For HfRu (CsCl type), we vary the share of Hf replaced by Al and calculate the mean nearest-neighbour distance with PBEsol in ABINIT until it meets 2.60 Å, within 0.01 Å. Our setup supports runs at 0, 33.3, 66.7 and 100 % only.

At 0 %, the first calculation yields 2.78 Å.
An extreme setting gives the first value, and that value is too high. The search therefore continues on the one remaining side with 66.7 %, which returns 2.60 Å.
With the result inside the tolerance around the target of 2.60 Å, the search finishes after two runs.